### Determination of the share of Ni replaced by Co that yields a target mean nearest-neighbour distance in Ni3Pt (Cmmm)

We determine the share of Ni replaced by Co at which the mean nearest-neighbour distance of Ni3Pt (Cmmm) reaches 2.555 Å to within 0.001 Å, using EAM calculations performed with LAMMPS. The set of settings at which runs were possible comprises 0, 16.7, 50, 83.3 and 100 % and no others.

At 50 %, the first result is 2.542 Å. The result falls short of the target. As the direction of the dependence is not yet known, a further run at 100 % is performed, yielding 2.555 Å. This value lies within the tolerance, and the search therefore ends after two runs.